Among 11 crystals of space group P3m1 that contain phosphorus, which one has an elastic constant C13 close to 34.39 GPa? We accept anything within 1.00 GPa. Each run is a PBEsol calculation in ABINIT.

First, the known values. Earlier calculations give each candidate's volume per atom, as listed here.

| candidate | volume per atom (Å³) |
|---|---|
| GaBP2 | 15.574 |
| GaBSbP | 18.977 |
| Al3AsP2 | 21.271 |
| In6SbP5 | 26.850 |
| GaInBP3 | 18.797 |
| Al2BAs2P | 18.949 |
| Al6SbP5 | 21.726 |
| B2PN | 8.693 |
| Al3P2N | 16.818 |
| Al3As2P | 22.008 |
| Ga6SbP5 | 21.405 |

We can lean on earlier results for crystals of space group P3m1 that contain phosphorus. In those, the elastic constant C13 is mostly lower where the volume per atom is larger. So we pick candidates with that in mind.

The search begins with Al2BAs2P. Its elastic constant C13 is 46.64 GPa. Too high. We move to In6SbP5, whose volume per atom is larger at 26.850 Å³. That gives 34.17 GPa. This meets 34.39 GPa within the tolerance. So the search has found its crystal.